# A search through crystals of space group I-4m2 for a wanted value of band gap

Problem: among 12 crystals of space group I-4m2, find one with a band gap within 0.050 eV of 0.779 eV. Method: LDA, in FLEUR MaX-R8.1, calculating one candidate after another. The structures were not relaxed with the same method: that step was done earlier with PBEsol.

For each candidate, the mean atomic mass is known in advance. It is listed here.

| candidate | mean atomic mass (u) |
|---|---|
| WMoB2 | 75.35 |
| Hg5Te3Se2 | 154.37 |
| Zn3Te2Se | 88.39 |
| Zn2CdS3 | 56.56 |
| Al2GaSbAs2 | 65.88 |
| GeSn | 95.67 |
| HgTe | 164.09 |
| Lu2ScInN4 | 70.72 |
| GaB2PN2 | 25.06 |
| Sc2AlInN4 | 35.97 |
| Cd5Te3Se2 | 110.28 |
| Cd2HgTe3 | 134.70 |

We can be guided by a trend seen before in crystals of space group I-4m2: those with a higher mean atomic mass mostly have a smaller band gap.

For the first candidate, WMoB2, we obtain a band gap of 0.000 eV. The result is below the target. The next candidate should have a lower mean atomic mass, so we take GaB2PN2 (25.06 u) and obtain 0.831 eV. A straight line through the last two results puts the target at a mean atomic mass of about 28.21 u. Of the remaining crystals, Sc2AlInN4 comes nearest (35.97 u), and it gives 1.315 eV. The value for Sc2AlInN4 is further from the target than before. This shows that the mean atomic mass alone does not fix the result, and the search continues. We are above the target, so we move to Lu2ScInN4, with a higher mean atomic mass of 70.72 u. Its result is 0.504 eV. Drawing a straight line through the last two points, we expect the target near a mean atomic mass of 58.94 u. The closest remaining candidate is Zn2CdS3, at 56.56 u, which yields 1.433 eV. From a straight line through the last two results we estimate a mean atomic mass of 66.53 u. The nearest candidate left is Al2GaSbAs2, with 65.88 u, giving 0.766 eV. This is the crystal we were looking for, so the search ends after six runs.